Calculations with PBE+U, run in VASP 6.6.1, were set up to find the share of Li replaced by Na at which the lattice parameter c of LiCuCl2 (P3m1) reached 6.287 Å, give or take 0.030 Å. Only a fixed set of settings was available for the simulations: 0, 33.3, 66.7 and 100 %.

The first run, at 66.7 %, gave 6.595 Å.

The first value was too high. Without knowing which way to move, we ran a second calculation at 0 %, which gave 6.291 Å.

This matched 6.287 Å closely enough, and the search was complete.